The question now is which of 11 crystals that contain tellurium has a bulk modulus of 145.6 GPa, to within 2.0 GPa. I calculate the bulk modulus with PET-OMAD-S in UPET, one candidate at a time. The table below lists the mean nearest-neighbour distance of every candidate, taken from earlier calculations.

| candidate | structure | mean nearest-neighbour distance (Å) |
|---|---|---|
| Zn5Te3Se2 | Cm | 2.50 |
| Mg3CdTeS3 | P3m1 | 2.50 |
| ReTeS | F-43m | 2.49 |
| Pd2TeSe2S | P2_1 | 2.37 |
| Mg4Te2SeS | Aem2 | 2.56 |
| Hg6TeSe3S2 | C2 | 2.59 |
| ZnGa2Te4 | I-4 | 2.64 |
| Zr4TeSeN4 | C2/m | 2.30 |
| Cd4Te2SeS | Pm | 2.63 |
| Li8Te3S | Pm-3m | 2.62 |
| Zn3CdTeSe2S | Cm | 2.44 |

I rely on a pattern seen earlier for crystals that contain tellurium: those with a larger mean nearest-neighbour distance mostly show a lower bulk modulus. I start with ZnGa2Te4, whose bulk modulus comes out at 32.9 GPa. Since the value lies below the target, I choose a crystal with a smaller mean nearest-neighbour distance. This is Zr4TeSeN4 (2.30 Å), which gives 145.8 GPa. That meets the target 145.6 GPa within the tolerance, so the search ends with this crystal.